Search over biaxial strain in the (001) plane for a set volume per atom in AlP (zinc blende)

For AlP (zinc blende), at which biaxial strain in the (001) plane does the volume per atom come to 20.657 Å³ within 0.030 Å³? This is settled by PBEsol calculations in VASP. For reference, the available settings are -1, 0, +1 and +2 %, and no others.

At 0 % the calculation returns 20.470 Å³. Current result too low. Physically, stretching a crystal usually gives it more volume. That points towards +1 %, which returns 20.662 Å³. That is within the tolerance of the target, so the search stops here after two runs.